Task: find the pressure that brings the volume per atom of Si3Ge3Sn2 (P3m1) to 22.0 Å³ (tolerance 0.1 Å³). Method: PBEsol, program: GPAW. The calculations are restricted to the settings 0, 2, 4 and 8 GPa.

Starting at 0 GPa gives 24.3 Å³.

The last result is too high, and pressure lowers the volume per atom. Accordingly, 2 GPa is tried next. It yields 23.7 Å³.

A line through the last two points meets the target at about 7.7 GPa. The run at 8 GPa, the nearest setting, yields 22.0 Å³.

The deviation from the target 22.0 Å³ is within the tolerance. The search ends here.